**Finding the number of layers that gives WSeS (Pm) a target band gap**

We want to find the number of layers at which WSeS (Pm) has a band gap of 0.6 eV, give or take 0.1 eV. The runs use PBE+D3(BJ) in the unnamed code. Only the following settings are available for runs: 1, 2, 3 and 4 layers.

To begin, we calculate at 3 layers. The result is 0.9 eV.

This is too high. To find out which way the value moves, we make a second run at 2 layers and get 1.2 eV.

The step took us in the wrong direction, so the next run is at 4 layers, on the opposite side. The result is 0.6 eV.

Since the value is within the tolerance, the workflow stops at this point.

All runs are summarised in the following table, kept in the order in which they ran.

\begin{tabular}{lr}
\hline
layers & band gap (eV) \\
\hline
3 & 0.9 \\
2 & 1.2 \\
4 & 0.6 \\
\hline
\end{tabular}